## Volume per atom of Ta4Al11Ni (C222) as a function of biaxial strain in the (001) plane

The aim is to find the biaxial strain in the (001) plane at which the volume per atom of Ta4Al11Ni (C222) reaches 15.545 Å³, within 0.050 Å³. Calculations with LDA in VASP are used to answer this. Runs can be carried out at -2, -1, 0, +1 and +2 %, and at no other settings.

The search begins at 0 %, where the result is 15.035 Å³.

It is known that stretching a crystal usually gives it more volume. With the current value too low, the search therefore continues at +2 %, where the result is 15.553 Å³. The result is close enough to the target value of 15.545 Å³, so the search ends after two runs.